Searching elemental crystals for the desired Fermi velocity

The aim here is to find which of 15 elemental crystals has a Fermi velocity of 16.72 ×10⁵ m/s within 0.50 ×10⁵ m/s, calculating the Fermi velocity with r2SCAN+D4 in VASP 6.6.1 for one candidate at a time. For each candidate, the mean nearest-neighbour distance is already known from previous calculations and is shown below.

```
candidate	mean nearest-neighbour distance (Å)
Bi (Pm-3m)	3.241
K (bcc)	4.603
Ag (R-3m)	2.873
Se (Pm-3m)	2.800
In (Pm-3m)	3.032
Rb (I4_1/amd)	4.721
Na (bcc)	3.683
Ca (fcc)	3.926
Rb (hcp)	5.105
Sb (Pm-3m)	3.072
Sb (fcc)	3.353
Al (fcc)	2.809
K (fcc)	4.749
Ba (bcc)	4.380
In (bcc)	3.242
```

Earlier results for elemental crystals show that those with a larger mean nearest-neighbour distance mostly have a lower Fermi velocity, and this guided the choice of candidates. The first calculation, for Ca, gives a Fermi velocity of 4.55 ×10⁵ m/s. Being too low, the result leads to Se, a candidate with a smaller mean nearest-neighbour distance of 2.800 Å. Its calculation gives 16.75 ×10⁵ m/s. The value is close enough to 16.72 ×10⁵ m/s to identify this crystal as the one sought, after two runs.